At which biaxial strain in the (001) plane the maximum zone-centre phonon frequency without LO shift of SiGeSn2 (Pmm2) comes to 345.3 cm⁻¹, within 0.6 cm⁻¹, is settled here by calculations with GFN1-xTB in tblite. Within this work, runs are possible at -2, -1, 0, +1 and +2 % and at no other settings.

At +2 %, the first run yields 338.6 cm⁻¹. Because the opening run already used the outermost setting and came out too low, the search could move in one direction only. The next run used 0 %, with the result 344.9 cm⁻¹. With this value inside the tolerance, the search is complete after two runs.